### Finding a crystal with a given lattice parameter a among crystals of space group P3m1 that contain sulfur

We look for a crystal among 13 crystals of space group P3m1 that contain sulfur whose lattice parameter a is 3.897 Å, to within 0.030 Å. Candidates are calculated one by one with PBE+D3(BJ) in ABINIT. Before the search, we already know the mean atomic mass of each candidate, as listed below.

| candidate | mean atomic mass (u) |
|---|---|
| Al4TeSeS2 | 47 |
| CdSiCS | 46 |
| Al2Ga2Te2SeS | 70 |
| In4TeSeS2 | 91 |
| Al4Se3S | 47 |
| Al3GaTe2SeS | 65 |
| Al4Te2SeS | 59 |
| Ga3InSe2S2 | 68 |
| In4Se3S | 91 |
| AlGa3Te2SeS | 75 |
| Al4TeSe2S | 53 |
| HgSiCS | 68 |
| Al2Ga2Se3S | 58 |

Among crystals of space group P3m1 that contain sulfur, a higher mean atomic mass has mostly gone with a larger lattice parameter a in earlier results. We use this to pick the next candidate.

1. The first candidate is Al2Ga2Se3S, whose lattice parameter a comes out at 3.704 Å.
2. Since the value falls short of the target, Al2Ga2Te2SeS was taken next because of its higher mean atomic mass of 70 u. The result is 3.880 Å.

The target of 3.897 Å is met by Al2Ga2Te2SeS, at 3.880 Å, after two runs.